Question: which biaxial strain in the (100) plane brings the volume per atom of TiTa4WC6 (C2/m) to 10.495 Å³, within 0.030 Å³? Method: PET-MAD-S 1.6 in UPET. The choice of setting is limited to -2.4, -1.2, 0, +1.2 and +2.4 %.

The first run, at 0 %, gives 10.794 Å³. The value so far is too high. It is known that stretching a crystal usually gives it more volume. The next setting is therefore -1.2 %. It gives 10.656 Å³. The last two points, joined by a straight line, meet the target at about -2.6 %. The closest setting on offer is -2.4 %. There the value is 10.512 Å³. The search ends here, after three runs. The result is within the tolerance.